Among 14 crystals that contain rubidium, one with a band gap of 4.3 eV (tolerance 0.2 eV) is sought. Candidates are calculated one by one using PBE+D3 in SIESTA 5.4.2. The candidates and their formation energies, as obtained in earlier calculations, are listed here.

```
candidate    structure  formation energy (eV/atom)
Rb4ClF3          Pm-3m                       -2.69
CsRb6Na5O12       Pmm2                       -1.17
Cs3RbGa4S8          C2                       -1.27
Rb4Cl3F          Pm-3m                       -2.40
CsRbO2            Pmmn                       -1.27
RbNaO2            Pmmn                       -1.17
Rb2CaMgF6        Fm-3m                       -3.57
Cs5Rb6NaO12       Pmm2                       -1.23
Rb2PbO3           Cmcm                       -1.34
CsRbF2          P4/mmm                       -2.95
RbNaH2O2            Pm                       -1.40
RbClO3             R3m                       -0.95
CsRb3Ga4S8          C2                       -1.25
CsRb3Na2O6        Pmm2                       -1.17
```

The choice of candidates follows a trend seen earlier for crystals that contain rubidium. Where the formation energy is higher, the band gap is mostly smaller.

Rb2CaMgF6 is calculated first and gives 6.8 eV.

Too high. Moving to a higher formation energy, Rb4Cl3F (-2.40 eV/atom) is calculated and yields 4.4 eV.

The search ends here with this crystal. Total: two runs.